For AlN (wurtzite), the share of N replaced by C was sought at which the lattice parameter a equals 3.131 Å to within 0.001 Å, using UPET 0.3.1 with PET-OMat-S+D3(BJ). Calculations are available only at 0, 4.17, 6.25 and 12.5 %.

An initial calculation at 4.17 % resulted in 3.125 Å. A value below the target was obtained, and one run alone gives no direction, so 0 % was tried next, with the result 3.108 Å. Joining the last two results by a straight line puts the target at roughly 5.6 %. At 6.25 %, the nearest available setting, the result was 3.131 Å. The target of 3.131 Å is thereby met within the tolerance, and the search was stopped.